The pressure giving ZnPbTe2 (R-3m) a lattice parameter c of 21.5763 Å (within 0.0200 Å) is sought. Each run uses r2SCAN in GPAW 26.7.0. Runs are available only at 0, 1, 2, 3 and 4 GPa.

Initial setting 3 GPa, result 21.2471 Å.

The result is too low, and pressure usually shortens the lattice parameters. That points to 1 GPa, which was run next and gives 21.4537 Å.

From a linear fit to the last two runs, target near -0.2 GPa. Closest setting 0 GPa gives 21.5688 Å.

That meets the tolerance. No further runs needed.